For MgCN2 (R-3m), we look for the share of Mg replaced by Zn that brings the lattice parameter a to 3.224 Å, allowing a tolerance of 0.002 Å. Each run is a PBEsol calculation in the unnamed code. We are restricted here to a fixed set of settings, namely 0, 25, 50, 75 and 100 %.

Our starting point is 25 %. There the result is 3.250 Å. Since the result is too high and one run does not show which way to move, a second run follows at 75 %. It yields 3.231 Å. A linear estimate from the last two runs points to about 93 %. The nearest setting we can use is 100 %, and it gives 3.223 Å. This value is close enough to the target, so the search is finished.